This search looks for a formation energy of -2.89 eV/atom, within 0.10 eV/atom, among 15 crystals of space group C2/m. Each candidate is calculated in turn with SevenNet-l3i5 in SevenNet 0.13.0.

Previous calculations provide the mean nearest-neighbour distance for all candidates. The table below collects them.

```
candidate    mean nearest-neighbour distance (Å)
NbAs2                                      2.631
Ca2AuO3                                    2.178
Sr4NbSbO8                                  2.193
In2Ni3Bi2                                  2.679
Sc2AlGaInN5                                2.174
Cu5AuSn6                                   2.651
CrWSi4                                     2.533
Sn7Se5S2                                   2.962
Ta2Br                                      2.768
Ti3NbO8                                    1.986
Pb5SeS4                                    3.006
Hf4SiGeN8                                  2.018
In2O3                                      2.110
Hf4ZnPt                                    2.897
HfTiSn2O8                                  2.025
```

Earlier results for crystals of space group C2/m show that a larger mean nearest-neighbour distance mostly goes with a higher formation energy. This trend guides the choice of candidates.

Our first candidate, Pb5SeS4, yields -0.55 eV/atom. The result is too high. We therefore pick a crystal with a smaller mean nearest-neighbour distance: In2O3, at 2.110 Å. It gives -1.51 eV/atom. Since the value is above the target, we try Ti3NbO8, with a smaller mean nearest-neighbour distance of 1.986 Å. This gives -2.87 eV/atom. The search is complete after three runs, as this crystal meets the target within the tolerance.